At which biaxial strain in the (100) plane does the density of NbAs (I4_1md) come to 7.665 g/cm³, within 0.020 g/cm³? This is answered with calculations using PBE in CP2K. The choice is limited to -3, -1.5, 0, +1.5 and +3 %, because runs were possible only at these settings.

The first run, at 0 %, gives 7.800 g/cm³. Up to this point the value was too high. It is known that stretching a crystal usually lowers its density, so the search moved to +3 % and obtained 7.553 g/cm³. The last two runs give a linear estimate of about +1.6 %. The nearest setting to this is +1.5 %, where the result is 7.675 g/cm³. With 7.675 g/cm³ at +1.5 %, the target is met after three runs.

The following table gives every run from this section in the order of calculation.

```
strain (%)  density (g/cm³)
0                     7.800
3                     7.553
1.5                   7.675
```